### Which biaxial strain in the (001) plane gives WMoSi3Ge (P4mm) the right volume per atom

The question here is at which biaxial strain in the (001) plane the volume per atom of WMoSi3Ge (P4mm) reaches 14.06 Å³, within 0.04 Å³. We'll answer it with r2SCAN calculations in VASP 6.6.1. The runs are limited to -2, -1, 0, +1 and +2 %, with nothing in between.

The first run, at 0 %, gives 13.82 Å³. The value so far is too low, and we know that stretching a crystal usually gives it more volume. That points us to +2 %, which gives 14.28 Å³. If you draw a straight line through the last two points, it reaches the target near +1.0 %. So we go to +1 %, the closest available, and get 14.05 Å³. This is close enough to 14.06 Å³, within the tolerance, so the search is done after three runs.

Putting all of those runs in one place, in order, gives the following table.

| strain (%) | volume per atom (Å³) |
|---|---|
| 0 | 13.82 |
| 2 | 14.28 |
| 1 | 14.05 |